Finding the pressure that gives Ga2O3 (corundum) the wanted minimum direct gap

This section looks for the pressure that brings the minimum direct gap of Ga2O3 (corundum) to 3.41 eV within 0.05 eV. Each run is a PBEsol calculation in the unnamed code. The settings we are able to run are -2, -1, 0, 0.9, 2.1, 4.5, 9, 15 and 22.5 GPa, and no others.

The first run, at 0 GPa, gives 2.95 eV. That is too low. One run does not tell us which way to go, so we make a second run at 0.9 GPa, which gives 3.00 eV. Drawing a straight line through the last two results, the target lies near 8.28 GPa. The nearest available setting, 9 GPa, gives 3.38 eV. That is close enough to 3.41 eV, and the search ends after three runs.